This part asks at which strain along [100] under uniaxial stress the density of RbLiSe (P4/nmm) comes to 3.52 g/cm³, with a tolerance of 0.01 g/cm³. To answer this, calculations were run with rev-vdW-DF2 in CP2K. Calculations can only be carried out at the following settings: -2.4, -1.2, 0, +1.2 and +2.4 %.

The first run, at -2.4 %, gives 3.58 g/cm³.

The current result is too high. From physics it is known that stretching a crystal usually lowers its density. Following this, the next run used -1.2 % and gave 3.56 g/cm³.

A straight line through the last two runs reaches the target at about +1.2 %. The nearest setting available is +1.2 %, which gives 3.52 g/cm³.

With this value inside the tolerance, the search is finished.